The question addressed here is which biaxial strain in the (11-20) plane gives Re (hcp) a volume per atom of 15.51 Å³, to within 0.03 Å³. Runs are carried out with PBE in VASP. Only the settings 0, +1, +2 and +3 % are available for these runs.

Starting at +2 % yields 15.31 Å³.

It is known that stretching a crystal usually gives it more volume. With the present value too low, the search therefore moves to +3 %, which returns 15.51 Å³. With 15.51 Å³ at +3 %, the target of 15.51 Å³ is met. The search is complete after two runs.